**WS2 (single layer): finding the biaxial strain in its plane that gives the wanted band gap**

The question here is which biaxial strain in its plane gives WS2 (single layer) a band gap of 1.387 eV, within 0.040 eV. I calculated it with revPBE in SIESTA. Runs are possible at 0, +0.75, +1.5 and +3 % and at no other settings.

Starting at 0 %, I get 1.767 eV.

Since the starting setting was already an extreme one and the result was too high, I could only move in one direction. The next run, with +1.5 %, gives 1.396 eV.

That is within the tolerance, so the search ends here.